Setting the lattice parameter a of ZnGeP2 (I-42d) through the share of P replaced by As

Take ZnGeP2 (I-42d). We change its share of P replaced by As until the lattice parameter a is 5.558 Å, within 0.010 Å. The calculations are SevenNet-l3i5, done in SevenNet. Nothing between the listed points is computed. The available settings are 0, 25, 50, 75 and 100 %.

The first run is at 75 %. It gives 5.686 Å. That is too high. One run does not tell us which way to go, so we try 100 %. It gives 5.749 Å.

The last two runs define a straight line. That line reaches the target around 24 %. So we go to 25 %, which gives 5.563 Å. The target of 5.558 Å is met. The setting is 25 %, with 5.563 Å.